## Locating, among crystals of space group Fm-3m that contain boron, a crystal of given net spin moment per atom outside the frozen 4f shells

Which of 8 crystals of space group Fm-3m that contain boron reaches a net spin moment per atom outside the frozen 4f shells of 1.1 μB, within 0.1 μB? To answer this, I computed the net spin moment per atom outside the frozen 4f shells of one candidate at a time with PBE in VASP 6.6.1.

From earlier calculations, I compiled the volume per atom of all candidates, as listed below.

```
candidate     volume per atom (Å³)
Er2Fe8Co13B6                 10.61
Sm2Fe8Co13B6                 10.79
Sm2Co12Ni9B6                 10.57
Er2Ni21B6                    10.37
Tm2Mn21B6                    10.77
Dy2Ni21B6                    10.42
Tm2Ni21B6                    10.35
Tb2Co21B6                    10.46
```

For crystals of space group Fm-3m that contain boron, previous results indicate that the net spin moment per atom outside the frozen 4f shells is mostly larger when the volume per atom is larger. This guided my selection.

I began with Tm2Mn21B6 and found a net spin moment per atom outside the frozen 4f shells of 0.9 μB. Since the result is below the target, the next candidate was Sm2Fe8Co13B6, with a larger volume per atom of 10.79 Å³. This gave 1.1 μB. The crystal thus meets the criterion, and the search was complete after two runs.